The question is at which pressure the volume per atom of SrBi (Cmcm) reaches 32.986 Å³, within 0.200 Å³. I answered it with calculations using PBEsol in VASP. Runs were only possible at 0, 1.5, 3 and 6 GPa, so the answer is limited to those points.

The first run, at 0 GPa, gives 35.778 Å³. Given that pressure lowers the volume per atom and that the result is too high, 1.5 GPa is next. That run returned 34.277 Å³. Based on a straight line through the previous two runs, about 2.8 GPa should do it. Running at 3 GPa, the nearest option, gives 33.027 Å³. That matches 32.986 Å³ within tolerance, so the search is done.